The question here concerns CdS (zinc blende): what share of Cd replaced by Zn brings its lattice parameter a to 5.54 Å, give or take 0.02 Å? Calculations with PBEsol, carried out in the unnamed plane-wave code, provide the answer. A run is possible at each of 0, 25, 50, 75 and 100 %, and these are the only settings we can use.

At 25 %, the initial run gives a value of 5.70 Å. So far the value is above the target. To learn which way to go, we make a second run at 0 %, and it returns 5.82 Å. A linear estimate from the last two runs places the target at roughly 58 %, so the next run is at the nearest available setting, 50 %. It gives 5.59 Å. Moving further in the same direction, to 75 %, follows from the last step having come up short. The result there is 5.47 Å. The search ends without a suitable setting. The results for the neighbouring settings 50 % and 75 % lie on either side of the target of 5.54 Å, but neither falls within the tolerance. The closer of the two is 50 %, with 5.59 Å, and a straight line between the two results would reach the target at about 60 %.